# Finding the thickness of a hydrogen-capped film with (10-10) faces that gives SiGe (wurtzite) a target band gap

Runs with PBEsol in GPAW are used to find the thickness of a hydrogen-capped film with (10-10) faces at which the band gap of SiGe (wurtzite) equals 1.0 eV within 0.1 eV. Calculations are available only at the following settings: 6.8, 10.2, 13.6 and 16.9 Å.

A first calculation at 13.6 Å yields 0.6 eV.

The value is below the target, but the direction is not yet known, so we try 6.8 Å. This gives 1.0 eV. Here the result meets the tolerance, and the search ends.